I looked for a crystal among 8 films with (11-20) faces with a surface energy of 0.55 J/m², give or take 0.04 J/m². Each candidate was calculated in turn with PET-OMAD-S in UPET 0.3.1. I collected the mean nearest-neighbour distance of the candidates from earlier calculations in this table:

```
candidate          crystal structure    film  mean nearest-neighbour distance (Å)
Sn5Se4S(11-20)                  R-3m   4.2 Å                               2.7085
InGaZnO4(11-20)                  R3m   8.3 Å                               1.9454
GaBSbAs(11-20)                   R3m   3.8 Å                               2.1592
Ge2SnPb3C2(11-20)               P3m1  10.3 Å                               2.4082
Zr2CN(11-20)                    R-3m   6.5 Å                               2.1334
Hg2SeS(11-20)                   P3m1   4.3 Å                               2.4734
AlInBiAs(11-20)                  R3m  11.2 Å                               2.5681
InP(11-20)                  wurtzite   8.4 Å                               2.5156
```

I chose the next candidate using a trend from earlier results for films with (11-20) faces: where the mean nearest-neighbour distance is larger, the surface energy is mostly lower. The search starts at Hg2SeS(11-20), whose surface energy is 0.14 J/m². Too low. I moved to GaBSbAs(11-20), whose mean nearest-neighbour distance is smaller at 2.1592 Å, and got 0.65 J/m². To bring the value down I chose Ge2SnPb3C2(11-20), with a larger mean nearest-neighbour distance (2.4082 Å). It gives 0.57 J/m². This is the crystal I was looking for, so the search ends here.